We have 8 crystals that contain gallium. We look for one with a Fermi velocity of 3.15 ×10⁵ m/s, within 0.20 ×10⁵ m/s. Each candidate is calculated separately with revPBE, using GPAW 26.7.0. The crystal structures were relaxed beforehand with PBEsol. The mean atomic mass is known in advance for each crystal. Here are the values.

```
candidate,structure,mean atomic mass (u)
GaAlSb2,R-3m,85.06
GaCuSO,P3m1,45.33
Ga2TeSe,R-3m,86.50
VGaGeC,R3m,51.33
GaCuSeO,R3m,57.06
AlGaCo2,P4/mmm,53.64
AlGaSbN,Pmm2,58.12
TaGaGeC,R3m,83.83
```

Earlier results for crystals that contain gallium show that those with a higher mean atomic mass mostly have a higher Fermi velocity. We use this to choose the next candidate.

Start with VGaGeC. Its Fermi velocity is 2.85 ×10⁵ m/s.

The value falls short of the target. Next is AlGaCo2, with a higher mean atomic mass, namely 53.64 u. The calculation gives 2.56 ×10⁵ m/s.

The value for AlGaCo2 went away from the target. The mean atomic mass is clearly not the only factor. The search continues. We are too low. A crystal with a higher mean atomic mass should help. GaCuSeO has 57.06 u and gives 3.01 ×10⁵ m/s.

This crystal is the one we were looking for.